Finding the biaxial strain in the (11-20) plane that sets the minimum direct gap of ZnS (R3m)

We wish to know the biaxial strain in the (11-20) plane at which the minimum direct gap of ZnS (R3m) comes to 2.074 eV, give or take 0.020 eV. Calculations with PBE, carried out in VASP, will settle the question. Runs are available at -1.5, 0, +1.5 and +3 % only, so the answer must be sought among these settings.

The opening run is made at 0 %, and it returns 2.028 eV.

Since the result is too low and its trend is not yet known, a second calculation is carried out at +3 %, giving 1.676 eV.

The direction was wrong, so -1.5 %, on the opposite side, comes next, giving 2.069 eV.

That result is close enough to the target of 2.074 eV, and the search ends after three runs.